At which strain along [001] under uniaxial stress does the volume per atom of GeO2 (rutile) reach 9.428 Å³, within 0.004 Å³? Calculations with PET-OMAD-S in UPET answer this. The settings open to calculation are -1.5, -0.75, 0, +0.75 and +1.5 %, and no others.

Starting at 0 % gives 9.420 Å³.

So far the result is too low, and because stretching a crystal usually gives it more volume, the search moves to +1.5 %: 9.463 Å³.

Since the target falls between the results at 0 % and +1.5 %, the next run is at +0.75 %: 9.441 Å³.

No setting meets the tolerance. The target of 9.428 Å³ lies between the results for the neighbouring settings 0 % and +0.75 %, but neither is close enough. The closer is 0 %, with 9.420 Å³. A straight line between the two reaches the target at about +0.29 %.